### Determination of the biaxial strain in the (0001) plane that gave Ga2AsP (P3m1) the wanted mean nearest-neighbour distance

The objective was a mean nearest-neighbour distance of 2.3816 Å (tolerance 0.0030 Å) for Ga2AsP (P3m1), adjusted through the biaxial strain in the (0001) plane. Runs were done in CP2K 2026.2 with LDA. No runs could be made outside the settings -3, -1.5, 0, +1.5 and +3 %.

Run one was done at 0 % and gave 2.3671 Å. The last result was too low. The next setting, +3 %, was chosen on the side indicated by the fact that stretching a crystal usually moves its atoms apart. It gave 2.3958 Å.

A linear estimate from the last two results put the target at about +1.5 %. The run was made at +1.5 %, the closest setting, and gave 2.3817 Å. This satisfied the target value, 2.3816 Å, within the tolerance. The search was stopped after three runs.